**Screening crystals of space group Fm-3m by Debye temperature**

Among 11 crystals of space group Fm-3m, we look for a crystal whose Debye temperature equals 389 K within 10 K. Each candidate is calculated in turn with PET-OMat-S in UPET. We collect the mean nearest-neighbour distance of the candidates, taken from earlier calculations, in the following table.

| candidate | mean nearest-neighbour distance (Å) |
|---|---|
| NiAu7 | 2.891 |
| Al7Pt | 2.807 |
| AgAu7 | 2.937 |
| K2CuPbBr6 | 2.887 |
| K2PtCl6 | 2.610 |
| CoSnF6 | 2.003 |
| Zn2Ni6C | 2.034 |
| Ba2HgTeO6 | 2.212 |
| Rb2TaCl6 | 2.695 |
| Cu7Au | 2.617 |
| Cu7W | 2.614 |

Among crystals of space group Fm-3m, a larger mean nearest-neighbour distance mostly goes with a lower Debye temperature in earlier results. We use this trend to choose the next candidate.

The search begins with AgAu7, which yields 100 K. Being below the target, this points to a crystal with a smaller mean nearest-neighbour distance, and Ba2HgTeO6, at 2.212 Å, yields 282 K. Since the result is too low, the next candidate has a smaller mean nearest-neighbour distance. For CoSnF6 (2.003 Å), we obtain 388 K. This crystal is the one sought, and the search ends.